# Matching a set mean nearest-neighbour distance for SiO2 (rutile) by varying the biaxial strain in the (100) plane

The mean nearest-neighbour distance of SiO2 (rutile) is calculated at several values of biaxial strain in the (100) plane with PBE+D4 in CP2K 2026.2, until it reaches 1.751 Å to within 0.002 Å. Results can only be obtained for -2, -1, 0, +1 and +2 %.

A first run at 0 % yields 1.770 Å.

At this stage the result is too high. It is known that stretching a crystal usually moves its atoms apart, so the search moved to -2 %, which gave 1.750 Å.

This lies within the tolerance, so the search ends here.